Identifying a crystal of specified minimum direct gap among crystals that contain germanium

This search examines 9 crystals that contain germanium for a minimum direct gap of 0.42 eV, with a tolerance of 0.10 eV. Each candidate is calculated individually with PBEsol, using Quantum ESPRESSO 7.5. For each candidate, the volume per atom is available from earlier calculations. The values are as follows.

| candidate | structure | volume per atom (Å³) |
|---|---|---|
| SiGe | Pnnm | 21.2 |
| GeC | zinc blende | 11.9 |
| ZrGeC2 | P3m1 | 14.1 |
| Cs2Ge2Br3Cl3 | Cm | 31.9 |
| La2MgGeO6 | P4/mmm | 11.5 |
| LiTlGeF6 | F-43m | 14.3 |
| TiSi2GeN4O2 | P1 | 13.5 |
| TiGeO4 | P2_1/c | 9.9 |
| GeSn4Te4Se | R3m | 29.0 |

The choice of candidates is guided by earlier results for crystals that contain germanium, in which a larger volume per atom mostly accompanies a smaller minimum direct gap.

TiSi2GeN4O2 is calculated first. Its minimum direct gap is 2.69 eV. The value is above the target. A larger volume per atom is therefore sought, and GeSn4Te4Se (29.0 Å³) is calculated next, giving 0.18 eV. Since the result is too low, the search moves to a smaller volume per atom. The candidate SiGe, whose volume per atom is 21.2 Å³, gives 0.41 eV. The search among the crystals is therefore complete, with this crystal meeting the target of 0.42 eV.